# Finding the pressure that gives SiO2 (rutile) a chosen lattice parameter a

Which pressure yields a lattice parameter a of 4.1410 Å (within 0.0020 Å) for SiO2 (rutile)? We answer with LDA calculations in VASP 6.6.1. The set of possible settings consists of 0, 2, 4 and 8 GPa and nothing in between.

The search begins at 0 GPa, which gives 4.1626 Å. The current result is too high. We use the fact that pressure usually shortens the lattice parameters and choose 4 GPa as the next setting. This run gives 4.1422 Å. The result meets the target 4.1410 Å within the tolerance, and we stop here after two runs.